For MgIr2O4 (spinel), the biaxial strain in the (001) plane is sought at which the minimum direct gap equals 2.47 eV to within 0.01 eV. The calculations employ HSE06@PBE and were run in GPAW. Structural relaxation had been carried out in advance with PBEsol, and the resulting geometries were used as given. The available settings are limited to 0, +1, +2 and +3 %, and calculations at intermediate values are not possible.

The initial run was made at +1 % and produced 2.65 eV. The value exceeds the target, but from one run it cannot be told which way to go. A second calculation at +3 % was carried out for this reason and yielded 2.47 eV. This lies within the tolerance of the target, and the search is concluded after two runs.